Sought here is the biaxial strain in the (001) plane that gives Sc2GeTe2Se2 (I-4m2) a strain normal to the plane of −0.182 % within 0.040 %. The values come from r2SCAN in GPAW 26.7.0. Runs are possible only at -1.6, -0.8, +0.8 and +1.6 %.

The search begins at +1.6 %, with a result of −0.346 %. So far the result is too low. Because a crystal that is stretched in a plane usually gets thinner across it, the search turns to −0.8 %. The run there gives 0.182 %. From the last two results, a straight line suggests roughly +0.85 %. The nearest choice is +0.8 %, which gives −0.175 %. This falls within the tolerance, so the search for −0.182 % ends with three runs.

Each run named in the text is listed here, earliest first.

| strain (%) | normal strain (%) |
|---|---|
| 1.6 | −0.346 |
| −0.8 | 0.182 |
| 0.8 | −0.175 |